## A worked example: pressure and the density of In5Ni2Ag2Bi (P3m1)

Our question: at what pressure does the density of In5Ni2Ag2Bi (P3m1) reach 8.94 g/cm³, within 0.01 g/cm³? We answer it with r2SCAN calculations in VASP. Our choice is limited to 0, 0.5, 1, 1.5 and 2 GPa. Any other setting is outside what we can compute.

The first run is at 0 GPa. It gives 8.75 g/cm³.

Physics tells us that pressure raises the density. The value is too low, so we step to 1 GPa. The result is 8.87 g/cm³.

A linear estimate from the last two runs puts the target near 1.58 GPa. We take the closest setting we have, 1.5 GPa. The result is 8.94 g/cm³.

That meets the tolerance. No further runs are needed.